## A crystal with the chosen lattice parameter b among crystals of space group Pmmn

I am looking for a crystal among 8 crystals of space group Pmmn whose lattice parameter b is 3.6431 Å, within 0.0200 Å. Each candidate is calculated in turn with PBE+D3(BJ) in Quantum ESPRESSO.

The following table gives the known mean atomic mass for every candidate.

| candidate | mean atomic mass (u) |
|---|---|
| InClO | 55.4 |
| GaSBr | 60.6 |
| AlOF | 20.7 |
| AlClO | 26.1 |
| CuBiSe2 | 107.6 |
| InBrO | 70.2 |
| CuTe | 95.6 |
| AlIO | 56.6 |

Earlier results for crystals of space group Pmmn show that those with a higher mean atomic mass mostly have a larger lattice parameter b. This guides the choice of the next candidate.

1. I start with InClO, which gives 4.1053 Å.
2. Too high, so I pick AlClO, whose mean atomic mass is lower at 26.1 u. Its result is 3.6424 Å.

So this is the crystal that fits the target of 3.6431 Å. The search ends after two runs.